Among 12 crystals of four elements, one is sought whose maximum zone-centre phonon frequency without LO shift is 207 cm⁻¹ within 10 cm⁻¹. Calculations with PET-OMat-S in UPET are run on one candidate after another. Earlier calculations give the mean nearest-neighbour distance for each candidate:

```
candidate           mean nearest-neighbour distance (Å)
Cs2MnCuI6 (P-3m1)                                3.1054
MgCuW2O8 (P2)                                    1.9098
CoPtSiGe (P2_1)                                  2.4089
NiPd2PtGe4 (Pm)                                  2.4718
CoCu4AgSn2 (R3m)                                 2.6047
TiTaNbN3 (P3m1)                                  2.1632
TiAlIrRu (P4mm)                                  2.6260
ZrTa3Si3Ge (Pm)                                  2.5529
LiLa2NiSb4 (P-4m2)                               2.9254
Sn4PbTe2S3 (R3m)                                 3.0066
CoCu5AgPt (Pmm2)                                 2.5577
CoNi2W2Si4 (P3m1)                                2.3616
```

Earlier results for crystals of four elements show that those with a larger mean nearest-neighbour distance mostly have a lower maximum zone-centre phonon frequency without LO shift. We use this to choose the next candidate.

We start with NiPd2PtGe4 and get 244 cm⁻¹.

That is above the target. A crystal with a larger mean nearest-neighbour distance should help, so ZrTa3Si3Ge (2.5529 Å) is next, giving 431 cm⁻¹.

ZrTa3Si3Ge went the wrong way, which shows that the mean nearest-neighbour distance alone does not settle it. Since the result is too high, we turn to LiLa2NiSb4, which has a larger mean nearest-neighbour distance (2.9254 Å). It gives 411 cm⁻¹.

The last result sits above the target. Next comes Cs2MnCuI6, with its larger mean nearest-neighbour distance of 3.1054 Å, and it gives 143 cm⁻¹.

The linear estimate is a mean nearest-neighbour distance of about 3.0624 Å. Sn4PbTe2S3, whose mean nearest-neighbour distance is 3.0066 Å, comes nearest and gives 208 cm⁻¹.

Found it after five runs. The search ends.